Among 15 crystals of space group Cm, a crystal with a volume per atom of 16.71 Å³, within 0.70 Å³, was sought. Candidates were calculated one after another with SevenNet-0 in SevenNet. The mean atomic mass of each candidate was already known and is listed in the following table.

\begin{tabular}{lr}
\hline
candidate & mean atomic mass (u) \\
\hline
AlIn2Sb2As & 95.84 \\
Zn5Cd3Se3S5 & 66.33 \\
AlB5Sb6 & 67.63 \\
Hg5Se2S3 & 125.71 \\
ZrSnPb2O6 & 72.03 \\
Ga3AlN4 & 36.52 \\
Al2Ga2InAs2P3 & 55.10 \\
Sc2In4O9 & 46.21 \\
Nb2AsP & 72.93 \\
Ge2TeS & 76.23 \\
Ga2SiGeO7 & 32.01 \\
In6SbAsP4 & 84.12 \\
Al2Ga3InAs2N4 & 48.65 \\
Si4Sn & 46.21 \\
Al6SbAs4P & 51.19 \\
\hline
\end{tabular}

The choice was guided by earlier results for crystals of space group Cm, in which a higher mean atomic mass mostly went with a larger volume per atom.

First, ZrSnPb2O6 was calculated, with a result of 14.73 Å³. The result was too low. A candidate with a higher mean atomic mass was therefore chosen, In6SbAsP4 at 84.12 u, and it gave 28.44 Å³. A straight line through the last two results gave about 73.78 u for the mean atomic mass at the target. The candidate left closest to this was Nb2AsP, at 72.93 u, and it gave 17.14 Å³. It was thus the crystal the search had aimed at, and no further candidates were examined.